The question is which of 13 crystals of space group Pm has a minimum direct gap of 2.97 eV. A tolerance of 0.04 eV is allowed. Each candidate is calculated one at a time with r2SCAN+rVV10 in VASP 6.6.1. Before these calculations, the structures had been relaxed with rev-vdW-DF2. The mean atomic mass is known for all candidates. The table gives it.

```
candidate    mean atomic mass (u)
W3MoTe4Se4                    123
AlB5P6                         22
Pb4TeSe2S                     143
GeSnPb2S4                      92
WMoSeS3                        76
Mo4Te5SeS2                     97
Ge8Se7S                        73
Ge2Bi3SbTe8                   137
Ge4Se3S                        70
Ge3SnS4                        58
Ge3SnTeSe3                     88
AlB5N6                         14
ZrPtSe3S                       93
```

We limit the rule to crystals of space group Pm. For these, earlier results show that a higher mean atomic mass mostly means a smaller minimum direct gap. The next candidate is chosen accordingly. Ge2Bi3SbTe8 is calculated first. Its minimum direct gap is 0.61 eV. This is too low. So a crystal with a lower mean atomic mass comes next. That is AlB5N6, with a mean atomic mass of 14 u. It gives 2.98 eV. The result meets 2.97 eV. So this crystal is the answer.